**Selection of a crystal with a target formation energy from crystals of space group Cmcm**

Which of 12 crystals of space group Cmcm has a formation energy of -1.2447 eV/atom, within 0.0900 eV/atom? The candidates are calculated one by one with PBEsol in the unnamed plane-wave code.

The following table lists the mean nearest-neighbour distance of the candidates, taken from earlier calculations.

```
candidate  mean nearest-neighbour distance (Å)
NiMo3B3                                 2.0790
LaAu                                    3.1069
ZrGe2                                   2.6712
ZrPb2                                   3.0781
SrZnSO                                  2.2238
ZrAg                                    2.8534
ZrSn2                                   2.9573
ThCdSe3                                 2.8014
Ti3Ru                                   2.6302
MgZr2O5                                 2.0224
SrCuSO                                  2.1358
BaCaSO                                  2.4924
```

In earlier results for crystals of space group Cmcm, the mean nearest-neighbour distance and the formation energy mostly rise together: a larger mean nearest-neighbour distance goes with a higher formation energy. This is used to select candidates.

The first crystal calculated is SrZnSO, with the result -1.8460 eV/atom. The result lies below the target. Moving to a larger mean nearest-neighbour distance, the next candidate is BaCaSO, at 2.4924 Å, and it gives -2.3272 eV/atom. The result for BaCaSO does not follow the rule of thumb, as it moved away from the target. The mean nearest-neighbour distance is therefore not all that matters, and the search is continued. With the value too low, ZrSn2 is chosen next for its larger mean nearest-neighbour distance of 2.9573 Å. Its result is -0.5035 eV/atom. A straight line through the last two results puts the target at a mean nearest-neighbour distance of about 2.7684 Å. ThCdSe3 comes nearest among those left, at 2.8014 Å. It gives -1.2430 eV/atom. The result matches the target of -1.2447 eV/atom, so this is the crystal that was looked for.